On the choice of biaxial strain in the (0001) plane for a specified minimum direct gap in Sc2InN3 (P-3m1)

We determine the biaxial strain in the (0001) plane for which the minimum direct gap of Sc2InN3 (P-3m1) comes to 2.89 eV, within 0.01 eV, by a sequence of calculations with mBJ in VASP. The structures used here are those obtained earlier by relaxation with PBE. At settings other than -0.8, 0, +0.8 and +1.6 %, no runs could be done.

The first run, at 0 %, gives 2.94 eV. The value lies above the target. To establish the direction of change, a further run is made at -0.8 %, which yields 2.89 eV. The deviation from the target is now within the tolerance, and the search is concluded.